To find which of 11 films that contain arsenic comes within 0.02 eV of an ionisation energy of 4.88 eV, I ran PBEsol in CP2K for one candidate at a time. The structures used here were relaxed beforehand with r2SCAN. Earlier calculations already give the band gap of every candidate. They are listed below.

```
candidate           crystal structure    film  band gap (eV)
AlGaAsN(11-20)                    R3m   3.6 Å            2.1
Ga2AsN(100)                    Pmn2_1   3.6 Å            2.0
AlAs(11-20)                  wurtzite  10.0 Å            1.6
Al2B3As5(100)                      C2   4.1 Å            0.3
Al4GaSb2As3(11-20)                R3m   6.2 Å            0.1
Ga3In2As4P(11-20)                 R3m   8.2 Å            1.0
Ga2BAs3(11-20)                   P3m1   7.7 Å            0.7
Al2SbAs(11-20)                   P3m1   6.3 Å            0.6
Al2In3As3P2(010)                   Cm   8.3 Å            1.3
Ga2SbAs(11-20)                   P3m1   4.2 Å            1.5
GaInAs2(100)                   Pmn2_1  16.5 Å            0.6
```

In earlier results for films that contain arsenic, the ionisation energy was mostly higher where the band gap was larger. I took this as the guide for the search.

For Ga2SbAs(11-20), the first candidate, the result is 5.30 eV. Since the value is too high, the next choice is GaInAs2(100), whose band gap is smaller at 0.6 eV. The result is 4.87 eV. That meets the target of 4.88 eV, and the search stops after two runs.